Question: which isotropic strain gives SnC (rock salt) a pressure of -2.5 GPa, within 1.0 GPa? It is answered by runs with PBEsol in the unnamed plane-wave code. Only the following settings are available: -1.46, +0.55, +2.82, +5.24 and +5.66 %.

The first run, at +5.24 %, gives -15.5 GPa. So far the result is too low, and compressing the lattice raises the pressure. This points to +2.82 % as the next setting. It gives -10.0 GPa. A straight line through the last two runs reaches the target at about -0.48 %. The nearest available setting is -1.46 %, which gives 7.2 GPa. Drawing a straight line through the last two results puts the target at about +0.95 %, so +0.55 % is run next and gives -2.3 GPa. Here the result meets the target of -2.5 GPa within the tolerance, and the search is finished.

The table below collects every run from the steps above, in the order they were carried out.

| strain (%) | pressure (GPa) |
|---|---|
| 5.24 | -15.5 |
| 2.82 | -10.0 |
| -1.46 | 7.2 |
| 0.55 | -2.3 |